At which biaxial strain in the (001) plane does the strain normal to the plane of TaNbN (Cm) reach −0.6 %, within 0.1 %? We answer this with r2SCAN calculations in VASP 6.6.1. The choice is limited to -1.5, -0.75, +0.75 and +1.5 %, the only settings at which runs can be made.

Start with +1.5 %: the result is −1.2 %.

So far the result is too low. We know that a crystal that is stretched in a plane usually gets thinner across it, so we move to +0.75 % and get −0.6 %. This meets the target within the tolerance, and the search ends.